# Search for the pressure that gives Ti2SnPbO6 (P4/mmm) a target minimum direct gap

The question is at which pressure the minimum direct gap of Ti2SnPbO6 (P4/mmm) reaches 1.293 eV, within 0.004 eV. Calculations with PBE in SIESTA answer it. Only the settings 0, 3, 6 and 9 GPa are available for runs.

Run 1: 0 GPa. Result: 1.324 eV. Run 1 used the outermost setting. The value was above the target. Settings past this end do not exist. The search therefore continues inward with 3 GPa. This run gives 1.294 eV. The condition is fulfilled. No further runs are needed.